Finding the strain along [001] under uniaxial stress that gives Ba2ZrPbO6 (P4/mmm) a target transverse strain

Which strain along [001] under uniaxial stress gives Ba2ZrPbO6 (P4/mmm) a transverse strain of 0.66 %, within 0.06 %? We address this with PBEsol calculations in VASP 6.6.1. Calculations are available only at -3, -1.5, +1.5 and +3 %.

The initial setting is +1.5 %. It yields -0.31 %.

The result to date is too low. The next step follows from the fact that a crystal that is stretched in one direction usually shrinks across it. Setting -1.5 % gives 0.33 %.

The last two runs define a straight line. This line meets the target at about -3.0 %. We use -3 %, the nearest available setting, and obtain 0.69 %.

This agrees with the target within the tolerance, and the search ends.